The aim is to find which of 11 crystals that contain ruthenium has a density of states near the Fermi level of 1.3 states/eV per atom, within 0.1 states/eV per atom. The density of states near the Fermi level is calculated for one candidate at a time with LDA (VWN) in FLEUR. All structures used here had first been relaxed with r2SCAN.

For every candidate, the mean atomic mass is known beforehand, as shown below.

```
candidate,structure,mean atomic mass (u)
PtRu,WC type,148
CrRuWN3,P3m1,63
Pt3Ru,Cu3Au type,172
HfNiRu2Si4,Pm,69
Ti3Ru4,I4/mmm,78
TiTaRu2,P4/mmm,108
TiAlRu2,P4/mmm,69
Al2Ru,antifluorite,52
YRu2P2,I4/mmm,71
AlGaRu2,Heusler,75
Ru3Si2,P-6m2,72
```

For crystals that contain ruthenium, earlier results show that a higher mean atomic mass mostly goes with a higher density of states near the Fermi level, and the choice of candidates followed this trend.

CrRuWN3 is calculated first, with a result of 0.6 states/eV per atom.

Too low, so a crystal with a higher mean atomic mass is tried: PtRu, at 148 u, which gives 1.4 states/eV per atom.

PtRu reaches the target with 1.4 states/eV per atom, and the search stops after two runs.